Which of 11 niobium-doped crystals that contain oxygen has a change in volume per atom of 1.3 %, within 0.1 %? The change in volume per atom is calculated with PBEsol in VASP, one candidate at a time. Earlier calculations supply the distance to the site's neighbours for all candidates, which are listed here.

| candidate | crystal structure | defect | mean distance to neighbours (Å) |
|---|---|---|---|
| Li2ZrTeO6 | R3 | Nb-doped, cell of 40 atoms | 1.9811 |
| Re3MoO12 | Pmmm | Nb-doped, cell of 32 atoms | 1.9500 |
| LaTa2AgO7 | I-4m2 | Nb-doped, cell of 44 atoms | 1.9998 |
| Hf2SiGeO8 | I-4 | Nb-doped, cell of 24 atoms | 2.1652 |
| YScTa2O8 | P2 | Nb-doped, cell of 24 atoms | 2.0046 |
| ZrHfTi2O8 | P2 | Nb-doped, cell of 24 atoms | 1.9579 |
| TiMnO3 | R-3 | Nb-doped, cell of 40 atoms | 2.0089 |
| BaSrTi2O6 | Amm2 | Nb-doped, cell of 40 atoms | 1.9790 |
| Zr3SiO8 | Cmmm | Nb-doped, cell of 24 atoms | 2.0635 |
| Ba2ZrTiO6 | Fm-3m | Nb-doped, cell of 40 atoms | 1.9940 |
| MgTa2O6 | P4_2/mnm | Nb-doped, cell of 36 atoms | 1.9840 |

For niobium-doped crystals that contain oxygen, earlier results show that the change in volume per atom is mostly smaller when the distance to the site's neighbours is larger, so the next candidate is chosen with that in mind. The first calculation, for Nb-doped YScTa2O8, gives -0.3 %. That is too low, so a crystal with a smaller distance to the site's neighbours comes next: Nb-doped Re3MoO12, with 1.9500 Å. It gives 1.4 %. This crystal is the one that was looked for, so the search ends here.